Among 9 crystals of space group R-3m, one with a volume per atom of 11.1 Å³ within 0.3 Å³ is sought. Candidates are calculated one after another using SevenNet-l3i5 in SevenNet. The mean atomic mass of each candidate is already known and is listed below.

| candidate | mean atomic mass (u) |
|---|---|
| GaFe2Ag4Si | 80.1 |
| LaTaTe2O2 | 101.2 |
| SnPbF4 | 67.0 |
| Zr2Mo2C3N | 53.0 |
| TaNbC2 | 74.5 |
| CrAuO2 | 70.2 |
| Cu3Pt | 96.4 |
| NaAlO2 | 20.5 |
| NaFeO2 | 27.7 |

The choice of candidates rests on a trend seen in earlier results for crystals of space group R-3m, where a higher mean atomic mass mostly comes with a larger volume per atom.

1. For the first candidate, NaAlO2, the calculation gives 9.8 Å³.
2. Since the result is too low, NaFeO2 is chosen next for its higher mean atomic mass (27.7 u). Its calculation yields 11.0 Å³.

With its result inside the tolerance, this crystal is the one sought, and no further candidates are examined.